Target: a mean nearest-neighbour distance of 2.7364 Å within 0.0300 Å, among 10 crystals that contain tungsten. Each candidate was calculated individually with PW91 using SIESTA. For all candidates, the mean atomic mass is already known and is given in the following table.

| candidate | mean atomic mass (u) |
|---|---|
| WMo7 (P2/m) | 106.9 |
| IrRuW2O8 (Cmm2) | 65.7 |
| Li2TiWO6 (R3) | 34.2 |
| HfNb2WN2 (P4mm) | 96.0 |
| WMoO6 (Fm-3m) | 47.0 |
| V3W (Fm-3m) | 84.2 |
| Ta2PtW (P4/mmm) | 185.2 |
| Ta2NbWS8 (P2/m) | 74.6 |
| TiWSi4 (F222) | 57.3 |
| WMoO6 (P2_1) | 47.0 |

For crystals that contain tungsten, earlier results indicate that the mean nearest-neighbour distance tends to be larger when the mean atomic mass is higher. This was used to select the next candidate.

For Ta2NbWS8, the first candidate, the calculated mean nearest-neighbour distance is 2.4294 Å. The value lies below the target. WMo7, whose mean atomic mass is higher at 106.9 u, was calculated next and gives 2.7434 Å. The result matches the target of 2.7364 Å within the tolerance, so this is the crystal sought.